### Setting the mean nearest-neighbour distance of GaP (R-3m) through the biaxial strain in the (11-20) plane

Runs with MACE-MPA-0+D3(BJ) in MACE are to find the biaxial strain in the (11-20) plane at which the mean nearest-neighbour distance of GaP (R-3m) is 2.2658 Å, within 0.0010 Å. Only -1, -0.5, 0, +0.5 and +1 % are available as settings.

At 0 % the result is 2.2789 Å.

The result so far is too high, and stretching a crystal usually moves its atoms apart. -1 % is therefore next and gives 2.2661 Å. This is within tolerance, and the search ends after two runs.